# Finding the strain along [0001] under uniaxial stress that gives TlGeI3 (R3m) a chosen density

We want the density of TlGeI3 (R3m) to come to 4.974 g/cm³, give or take 0.004 g/cm³, by changing the strain along [0001] under uniaxial stress. Each run is a calculation with r2SCAN in VASP. Only the following settings are available for runs: -0.8, 0, +0.8 and +1.6 %.

A first calculation at 0 % yields 5.000 g/cm³. Because stretching a crystal usually lowers its density, a result that is too high points toward +0.8 %. Running at +0.8 %, we obtain 4.973 g/cm³. The value falls within the tolerance, so no further runs are needed. In all, the search took two runs.